# Protocol: the strain along [010] under uniaxial stress needed for a target density of RuAs2 (Pnnm)

Using CP2K with PBE, I determine at which strain along [010] under uniaxial stress the density of RuAs2 (Pnnm) is 8.059 g/cm³, to within 0.008 g/cm³. The protocol allows runs at -1.5, -0.75, 0, +0.75 and +1.5 % and at no other settings.

The first run, at 0 %, gives 8.017 g/cm³. So far the value is too low. It is known that stretching a crystal usually lowers its density. I therefore choose -0.75 % as the next setting and obtain 8.056 g/cm³. This is close enough to 8.059 g/cm³, so no further run is needed.